Which of 9 crystals that contain zinc has a minimum direct gap of 3.712 eV, within 0.200 eV? The minimum direct gap is calculated with HSE06 in the unnamed code, one candidate at a time. The structures were not relaxed with the same method: that step was done earlier with PBEsol.

For each candidate, the mean atomic mass is known in advance. It is listed here.

| candidate | structure | mean atomic mass (u) |
|---|---|---|
| SrZnSn2O6 | R3 | 49 |
| Sr2ZnH6 | I4/mmm | 27 |
| Zn2CdO3 | P3m1 | 49 |
| RbZnF3 | cubic perovskite | 42 |
| ZnPb3Te2Se2 | R3m | 138 |
| ZnCdO2 | R3m | 52 |
| ZnHgSeS | R3m | 94 |
| Mg6ZnO7 | R-3m | 23 |
| MgZnSi2O6 | R3 | 24 |

Earlier calculations on crystals that contain zinc show that the minimum direct gap mostly decreases as the mean atomic mass increases. This rule, which we apply only to crystals that contain zinc, guides the choice.

A calculation for Zn2CdO3 comes first and yields 1.400 eV.

We are below the target, so we move to Mg6ZnO7, with a lower mean atomic mass of 23 u. Its result is 5.376 eV.

A straight line through the last two results puts the target at a mean atomic mass of about 34 u. Of the remaining crystals, Sr2ZnH6 comes nearest (27 u), and it gives 3.634 eV.

We have found the crystal we were looking for, which ends the search.